**Solution: the biaxial strain in the (010) plane needed for a given density of states at the Fermi level of TiWO4 (Cmmm)**

The task is to find the biaxial strain in the (010) plane at which TiWO4 (Cmmm) has a density of states at the Fermi level of 0.60 states/eV per atom, to within 0.01 states/eV per atom. The density of states at the Fermi level is calculated with revPBE in SIESTA. Keep in mind that the crystal can be computed at -2, -1, 0, +1 and +2 % only.

Starting at 0 %, we obtain 0.64 states/eV per atom. Since the result is too high and one point alone does not give a direction, a second run follows at -2 %. The result is 0.60 states/eV per atom. No more runs are needed, since this result is within the tolerance of the target.